# Selecting from films that contain oxygen by target electron affinity

This brief searches 12 films that contain oxygen for an electron affinity of 5.3 eV within 0.2 eV. Candidates are calculated one by one with PBE+D4 in CP2K 2026.2. The crystal structures had been relaxed beforehand with PBE.

Earlier calculations supply the band gap for the candidates, tabulated here.

```
candidate      crystal structure    film  band gap (eV)
AlHO2(110)                  Pnma   4.1 Å           3.96
Al2O3(10-11)                R-3c   7.9 Å           3.62
BiSbO4(010)                 Cmmm   7.4 Å           1.55
ZnHgO2(110)                 Cmmm   6.1 Å           0.19
BaO(110)               rock salt  11.9 Å           1.62
NaAuO2(100)                 C2/m  11.9 Å           0.87
LuAlO3(11-20)                R3c   5.2 Å           3.33
TeO3(11-20)                 R-3c   7.6 Å           0.29
MgO(001)               rock salt  17.0 Å           3.76
ZnO(110)             zinc blende   6.5 Å           1.38
LuInO3(100)                 C2/m  11.7 Å           1.93
Ga2O3(100)                  C2/m  12.1 Å           1.97
```

In films that contain oxygen, as earlier results show, a smaller electron affinity mostly accompanies a larger band gap. The search uses this as a guide. First comes Al2O3(10-11). Its electron affinity is 3.7 eV. The last result is too low, so a crystal with a smaller band gap comes next: Ga2O3(100), at 1.97 eV. It gives 5.2 eV. This crystal is the one sought, and the search ends.